We search 14 crystals that contain rhodium for a density of 6.8 g/cm³, within 0.2 g/cm³, with one PBEsol calculation in VASP per candidate. The known mean atomic mass of the candidates is as follows:

| candidate | mean atomic mass (u) |
|---|---|
| GdRh2 (cubic Laves) | 121.0 |
| MnRh2Sn (Heusler) | 94.9 |
| Al4CoNi2Rh (Pmmm) | 48.4 |
| Co3RhRu2 (P3m1) | 80.3 |
| Li2GaRh (F-43m) | 46.6 |
| NbRhGe (half-Heusler) | 89.5 |
| LaRh2Ge2 (I4/mmm) | 98.0 |
| Co3Rh2Ir (Cm) | 95.8 |
| Al3CoPtRh (P4mm) | 73.0 |
| CuRhAs (P-62m) | 80.5 |
| LaRh3B (Pm-3m) | 91.7 |
| Rh3Ru7 (P3m1) | 101.6 |
| CuRh (P4/mmm) | 83.2 |
| MnGaRh2 (Heusler) | 82.6 |

For crystals that contain rhodium, earlier results indicate that the density is mostly higher where the mean atomic mass is higher. This guides the choice.

Co3RhRu2 comes first and gives 11.1 g/cm³. Since the result is too high, we turn to a lower mean atomic mass and take Al4CoNi2Rh (48.4 u). It gives 6.7 g/cm³. It is thus the crystal sought, identified after two runs.